# Screening of crystals that contain aluminium for a target net spin moment per atom

The task was to find which of 9 crystals that contain aluminium has a net spin moment per atom of 0.212 μB, within 0.040 μB. The net spin moment per atom was calculated for one candidate at a time with r2SCAN in GPAW 26.7.0. The structures were not relaxed in these runs. They had been relaxed earlier with PBE. Previously calculated densities of states near the Fermi level of the candidates are listed below.

\begin{tabular}{lrr}
\hline
candidate & structure & DOS within 0.2 eV of the Fermi level (states/eV per atom) \\
\hline
Al2CoCu & P4/mmm & 0.28 \\
Mn2AlW & Heusler & 0.84 \\
TiAlCoMo & F-43m & 0.53 \\
AlFeNiPt & F-43m & 0.81 \\
AlFeNi2 & P4/mmm & 0.62 \\
AlFe3 & Fm-3m & 0.93 \\
Al2CoIr & P4/mmm & 0.21 \\
AlCoAgIr & F-43m & 0.50 \\
AlCoCuIr & F-43m & 0.60 \\
\hline
\end{tabular}

Among crystals that contain aluminium, earlier data showed density of states near the Fermi level and net spin moment per atom mostly rising together: a higher density of states near the Fermi level usually meant a larger net spin moment per atom. Candidates were picked accordingly. The initial candidate, AlFe3, yielded a net spin moment per atom of 1.832 μB. With the result too high, the search moved to a lower density of states near the Fermi level: Al2CoCu (0.28 states/eV per atom), which gave 0.163 μB. With the result too low, the search moved to a higher density of states near the Fermi level: AlCoAgIr (0.50 states/eV per atom), which gave 0.429 μB. The search ended without a match. Based on the results so far and the rule that guided the search, the wanted crystal was expected to have a density of states near the Fermi level between 0.28 states/eV per atom and 0.50 states/eV per atom, but none of the untried candidates fell in that range. The closest result was that of Al2CoCu, at 0.163 μB.